TiVCo2Si2 (P2_1/m): choosing the biaxial strain in the (001) plane to reach a given volume per atom

At what biaxial strain in the (001) plane does the volume per atom of TiVCo2Si2 (P2_1/m) come to 12.76 Å³, within 0.02 Å³? Calculations with MACE-MPA-0 in MACE 0.3.16 provide the answer. Only a fixed set of settings could be run, namely -1, 0, +1 and +2 %.

A first run at 0 % resulted in 12.62 Å³.

It is known that stretching a crystal usually gives it more volume. Because the current value was too low, this pointed to +1 % as the next setting, and the run there gave 12.76 Å³. With this value inside the tolerance, I ended the search, having made two runs.